The task is to find the biaxial strain in the (001) plane at which LaAlGe (I4_1md) has a density of 5.569 g/cm³, within 0.020 g/cm³. The calculations are carried out with PBEsol in VASP 6.6.1. The set of available settings is limited to 0, +1.2, +2.4 and +3.6 %.

Starting at 0 %, we obtain 5.792 g/cm³.

The current value is too high, and stretching a crystal usually lowers its density. This points towards +1.2 %, where the result is 5.696 g/cm³.

A linear estimate from the last two runs puts the target at about +2.8 %. The nearest setting we can use is +2.4 %, giving 5.602 g/cm³.

Not far enough yet, so the next run goes further, to +3.6 %. The result is 5.511 g/cm³.

Between +2.4 % and +3.6 % the result passes through 5.569 g/cm³, but neither setting gives a value within the tolerance. The nearer one is +2.4 %, with 5.602 g/cm³. On a straight line between the two results, the target would sit at approximately +2.8 %.

All of the runs mentioned in this section are set out in the table below, in order of when they were carried out.

```
strain (%)  density (g/cm³)
0                     5.792
1.2                   5.696
2.4                   5.602
3.6                   5.511
```